Take PbO (P4/nmm). We change its uniaxial strain along x until the volume per atom is 20.68 Å³, within 0.03 Å³. The calculations are PBE+D3(BJ), done in the unnamed code. The catch is that runs exist for 0, +0.6, +1.2, +1.8, +2.4 and +3 % and for nothing in between.

We start at +2.4 %. The result is 20.81 Å³.

The value came out too high. What we know is that stretching a crystal usually gives it more volume. So +1.2 % is the sensible next step. It gives 20.56 Å³.

The last two runs define a straight line. That line reaches the target around +1.78 %. So we go to +1.8 %, which gives 20.68 Å³.

This is close enough. The run at +1.8 % gives 20.68 Å³. The search needed three runs.

This table puts every run from the text in one place. It keeps the order in which they ran.

```
strain (%)  volume per atom (Å³)
2.4                        20.81
1.2                        20.56
1.8                        20.68
```